### Crystals of space group Imma and the search for a wanted band gap

Among 11 crystals of space group Imma, we seek a band gap of 0.4 eV, allowing a deviation of 0.1 eV. Calculations with PBE in CP2K proceed one candidate at a time. The crystal structures used here come from an earlier relaxation with PBEsol.

We know the mean atomic mass of all candidates in advance, as the table below shows.

```
candidate  mean atomic mass (u)
TiTaC                      80.3
SnSeS                      76.6
CrCuSnS4                   51.8
LuZr2AlO7                  45.1
TiSnSe4                    80.4
Zr2SiN4                    38.1
GaBiO3                     65.3
SrNbO3                     45.7
MgZnCu                     51.1
MgZnGeO4                   32.3
YAlSe3                     70.6
```

The choice of the next candidate follows a trend seen in earlier results for crystals of space group Imma: a higher mean atomic mass mostly comes with a smaller band gap.

1. For LuZr2AlO7, our first candidate, the calculation yields 1.1 eV.
2. Too high a value calls for a higher mean atomic mass. With 70.6 u, YAlSe3 fits, and its calculation yields 0.6 eV.
3. Since the result exceeds the target, the next candidate has a higher mean atomic mass. We take SnSeS (76.6 u) and find 0.4 eV.

This is the crystal the search looks for, and the search ends after three runs.